Which of 16 crystals of space group Cm has a formation energy of -0.830 eV/atom, within 0.040 eV/atom? To find out, the formation energy was calculated for one candidate after another with r2SCAN+D3(BJ) in GPAW 26.7.0.

The mean atomic mass of each candidate is already known and is listed in the table below.

```
candidate     mean atomic mass (u)
NbWTe2S2                     99.34
ZrSnSe2S2                    72.00
Be2Br3Cl                     48.86
AlGa4InSe3S3                 62.82
BiSbSe3                     113.53
WSeS                         98.29
Ga3In3Se4S2                  77.80
Al4Se3S                      47.11
Sn3Se2S4                     71.37
W4TeSe4S3                   106.25
Hf2Sn2Se5S3                  90.45
Mo4Se5S3                     72.90
Sb4Te5Se                    120.40
HfPt2TeSe2S3                105.60
Re4Se5S3                    102.99
Hf2TiSe3S3                   81.99
```

The choice of candidates was guided by earlier results for crystals of space group Cm, in which a higher mean atomic mass is mostly accompanied by a higher formation energy. I began with Hf2Sn2Se5S3, which gives -1.088 eV/atom. Since the result is too low, I moved to HfPt2TeSe2S3, whose mean atomic mass is higher at 105.60 u, and this gives -0.773 eV/atom. Based on a straight line through the last two results, the mean atomic mass needed is about 102.86 u. The closest remaining candidate is Re4Se5S3 (102.99 u), giving -0.355 eV/atom. The result for Re4Se5S3 moved away from the target, against the rule of thumb, so the mean atomic mass is clearly not all that matters. The search continues below. Since the result is too high, I moved to WSeS, whose mean atomic mass is lower at 98.29 u, and this gives -0.820 eV/atom. The result is within the tolerance of the target, which means this is the crystal being looked for. The search took four runs.